Task: among 9 crystals that contain aluminium, find one with a formation energy of -0.510 eV/atom, within 0.040 eV/atom. The formation energy is calculated one candidate at a time with MACE-MPA-0 in MACE 0.3.16. Below, the mean nearest-neighbour distance of each candidate, taken from earlier calculations.

```
candidate,structure,mean nearest-neighbour distance (Å)
Sc5MnAl2C2,I4/mmm,2.34
AlGa2InAs2P2,Pm,2.44
AlGaBSb3,C222_1,2.45
AlGaO3,R3c,1.90
AlGaSiO,P3m1,2.08
Ta3AlCo8,C2/m,2.48
AlNO4,I-4,1.45
BaCaAl4Ga4,Cmmm,2.78
Al5Sb2As3,C2,2.52
```

In earlier results on crystals that contain aluminium, mean nearest-neighbour distances and formation energies mostly rise together: a larger mean nearest-neighbour distance, a higher formation energy. That guides the choice.

1. A first run on Ta3AlCo8 returns a formation energy of -0.268 eV/atom.
2. Above target, so AlGa2InAs2P2 is chosen for its smaller mean nearest-neighbour distance of 2.44 Å. It yields -0.372 eV/atom.
3. To bring the value down, the next candidate has a smaller mean nearest-neighbour distance: AlGaSiO (2.08 Å). It returns -0.627 eV/atom.
4. The last two points suggest, on a straight line, a mean nearest-neighbour distance of about 2.25 Å. With 2.34 Å, Sc5MnAl2C2 is the closest remaining choice, giving -0.501 eV/atom.

The search ends here, after four runs. This crystal is the one sought.